# The pressure at which In2Ag4SnSb (Pmm2) reaches the wanted change in volume per atom

In this part we want to find the pressure at which the change in volume per atom of In2Ag4SnSb (Pmm2) reaches -6.86 %, within 0.30 %. To answer this we ran calculations with MACE-MPA-0 in MACE 0.3.16. The runs were limited to 1.5, 3, 4.5 and 6 GPa, so no other settings were available to us.

The first run, at 6 GPa, gives -8.79 %. The value from the first run, at the extreme setting, was too low. With only one direction left to go, we moved on to 3 GPa. This run gave -5.01 %. The linear estimate from the last two runs is about 4.5 GPa. We used 4.5 GPa, the nearest available setting, which gives -6.96 %. This is close enough to -6.86 %, and we are done after three runs.